I ask at which share of Ag replaced by Au the Grüneisen parameter of MgAg (CsCl type) reaches 2.107, within 0.020, and answer it with PBEsol calculations in VASP. Calculations can be done at 0, 25, 50, 75 and 100 % and at no other settings.

The first run, at 100 %, gives 2.346. I began at an extreme setting, and the value came out too high. That leaves the settings on a single side, and of these I take 75 % next. The result is 2.256. From the last two runs, a straight line points to about 34 %. At 25 %, the nearest available setting, the result is 2.105. This result lies close enough to 2.107, and the search ends after three runs.